Among 13 crystals that contain calcium, we seek a mean nearest-neighbour distance of 2.6499 Å, allowing a deviation of 0.0500 Å. Calculations with PBEsol in VASP proceed one candidate at a time.

Each candidate comes with a known mean atomic mass, listed here.

| candidate | structure | mean atomic mass (u) |
|---|---|---|
| Ca3NbAlO7 | I4mm | 29.3 |
| Ca4OF6 | P4_2/nmc | 26.4 |
| Ca2InSb | Amm2 | 79.2 |
| CaTi4O8 | R-3m | 27.7 |
| CaYb | Pmmn | 106.6 |
| BaCaZrNbO6 | Cm | 45.8 |
| Ca2NCl | R-3m | 32.4 |
| CaZn2Si2 | P4/nmm | 45.4 |
| Ca2MgCd2HgO6 | Cm | 52.2 |
| CaLi2ZrAs4 | P4mm | 55.6 |
| Ca3SnTe4 | Pm-3m | 93.7 |
| CaZn3O4 | R-3m | 37.5 |
| Ca2ScVO6 | I4/m | 27.2 |

Among crystals that contain calcium, a higher mean atomic mass mostly goes with a larger mean nearest-neighbour distance, as earlier results show. The search uses this relation to choose its candidates.

We begin with Ca2MgCd2HgO6, which gives 2.1768 Å. We are below the target and move to Ca2InSb, whose mean atomic mass of 79.2 u is higher. This gives 3.0903 Å. Too high a value calls for a lower mean atomic mass. With 55.6 u, CaLi2ZrAs4 fits, and its calculation yields 2.6694 Å. With this crystal the search reaches its goal. It takes three runs in all.